Strain along [111] under uniaxial stress as a handle on the transverse strain of MgTe (rock salt)

Here's a search for the strain along [111] under uniaxial stress at which MgTe (rock salt) has a transverse strain of -0.47 % (tolerance 0.05 %). All runs are PBE+D3(BJ), done in GPAW 26.7.0. Keep in mind that runs are only possible at -2, -1, +1 and +2 %, so the answer has to be one of those settings.

I started at -2 % and got 0.52 %. As the value is too high and a crystal that is stretched in one direction usually shrinks across it, the search shifts to -1 %. That run gave 0.25 %. A straight-line fit to the last two runs points to about +1.7 %. The nearest setting is +2 %, with a result of -0.47 %. That sits within the tolerance of the target, so no further runs are needed. Total: three runs.

The table below gathers every run from the steps above, in chronological order.

<table>
<tr><th>strain (%)</th><th>transverse strain (%)</th></tr>
<tr><td>-2</td><td>0.52</td></tr>
<tr><td>-1</td><td>0.25</td></tr>
<tr><td>2</td><td>-0.47</td></tr>
</table>